This search covers 13 crystals of space group P3m1 that contain nitrogen. We seek a band gap of 1.7 eV within 0.1 eV. Each candidate is calculated in turn with PBE in SIESTA. Structural relaxation was done separately, with r2SCAN. Below, each candidate appears with its known mean atomic mass.

```
candidate  mean atomic mass (u)
ScIn2BN4                     43
WSiN2                        60
ZrNb5CN5                     53
ScAl2BN4                     21
InAlN2                       42
HfTiVN3                      53
RuMoCN                       56
YGa2BN4                      37
Ga2InBN4                     40
Ta3Nb5N8                     70
Nb4CN3                       53
ScGa2BN4                     31
YAlBN3                       28
```

The choice follows a trend from earlier results for crystals of space group P3m1 that contain nitrogen: where the mean atomic mass is higher, the band gap is mostly smaller.

For Ta3Nb5N8, the first candidate, the band gap is 0.0 eV.

Since the value is too low, we try ScIn2BN4. Its mean atomic mass of 43 u is lower. The result is 0.8 eV.

Since this is too low, a crystal with a lower mean atomic mass is taken next: ScGa2BN4, with a mean atomic mass of 31 u, which gives 2.1 eV.

By a straight line through the last two points, the target lies near a mean atomic mass of 35 u. We take YGa2BN4, with 37 u, and obtain 1.8 eV.

This crystal matches the target of 1.7 eV. No further candidates are needed.